Among 11 crystals of space group C2/m, one with a mean nearest-neighbour distance of 2.341 Å within 0.040 Å is sought. MACE-MPA-0 calculations in MACE, one candidate at a time. Candidates and their known mean atomic mass:

\begin{tabular}{lr}
\hline
candidate & mean atomic mass (u) \\
\hline
LaCO & 55.64 \\
HfMo3N4 & 65.30 \\
Hf3SiO8 & 57.63 \\
Fe4Ni3 & 57.07 \\
Nb2W3 & 147.47 \\
AlB5O & 13.86 \\
Mg2Ag5 & 83.99 \\
NbWGe4 & 94.54 \\
ZrHf2VO8 & 52.26 \\
Ti2W3 & 129.45 \\
KHgS & 90.58 \\
\hline
\end{tabular}

Among crystals of space group C2/m, those with a higher mean atomic mass have mostly had a larger mean nearest-neighbour distance in earlier results, which guides the search.

For LaCO, the first candidate, mean nearest-neighbour distance is 2.022 Å. Since the target is undershot, the next candidate is Mg2Ag5, whose mean atomic mass is higher at 83.99 u, and it returns 2.902 Å. By a straight line through the last two results, the target lies near a mean atomic mass of 65.92 u. HfMo3N4, at 65.30 u, comes nearest and gives 2.198 Å. After three runs, the search stops without a result. Its rule and the values found so far call for a mean atomic mass between 65.30 u and 83.99 u, and no candidate left to try lies in that range. The closest value, 2.198 Å, belongs to HfMo3N4.